Which of 8 crystals of space group Cc has a band gap of 2.02 eV, within 0.08 eV? This is found by calculations with PBE in CP2K, one candidate at a time. A separate method, LDA, was used earlier to relax the structures.

The mean atomic mass is already known for each candidate. It is listed below.

```
candidate  mean atomic mass (u)
Cu2SnS3                   57.00
HfWO5                     63.19
MgZn2S3                   41.87
Li2SeO3                   23.47
SiGeN2O                   28.95
Li2TeO3                   31.58
ZrWO5                     50.72
HfSiN2O                   50.12
```

Earlier results are available for crystals of space group Cc. They show that those with a higher mean atomic mass mostly have a smaller band gap, and the candidates are chosen accordingly.

First, MgZn2S3 is calculated. The result is 2.64 eV.

The result is too high. A higher mean atomic mass is therefore sought. HfSiN2O is chosen (50.12 u), and it gives 3.96 eV.

For HfSiN2O, the value moved the wrong way. The mean atomic mass is therefore not the only factor. The search goes on. Because the last value is too high, the next candidate should have a higher mean atomic mass. HfWO5, at 63.19 u, is chosen and yields 2.05 eV.

The target of 2.02 eV is met by this crystal. The search stops here.